The aim is to find, among 11 bismuth-doped crystals, one with a change in volume per atom of 1.94 %, within 0.20 %. Candidates are calculated one by one with PBEsol in VASP 6.6.1. Earlier calculations give the distance to the site's neighbours of each candidate:

```
candidate    crystal structure                      defect  mean distance to neighbours (Å)
Cr2CuSe4                spinel  Bi-doped, cell of 28 atoms                             2.70
Li2NbOsO6                  R-3  Bi-doped, cell of 40 atoms                             2.23
Li3Pb                    Fm-3m  Bi-doped, cell of 32 atoms                             2.86
Si4Ge                     Imm2  Bi-doped, cell of 30 atoms                             2.66
Ba2TiSnO6                 Amm2  Bi-doped, cell of 40 atoms                             2.17
Pb4Se3S                   R-3m  Bi-doped, cell of 32 atoms                             3.11
TiZn2O4                 P4_322  Bi-doped, cell of 28 atoms                             2.21
Mg3Cu2As2Te             P4/mmm  Bi-doped, cell of 32 atoms                             2.82
SiGe2SnO8                   C2  Bi-doped, cell of 24 atoms                             2.12
CaMgSi2O6                 C2/c  Bi-doped, cell of 40 atoms                             2.40
Cd2HgTe3                 I-4m2  Bi-doped, cell of 30 atoms                             2.81
```

In earlier results for bismuth-doped crystals, those with a larger distance to the site's neighbours mostly have a smaller change in volume per atom. The choice of candidate follows this trend.

1. Candidate one is Bi-doped Mg3Cu2As2Te, at 0.55 %.
2. Too low, so the search moves to a smaller distance to the site's neighbours and takes Bi-doped Si4Ge (2.66 Å), which yields 1.89 %.

This crystal is the one sought, and the search ends.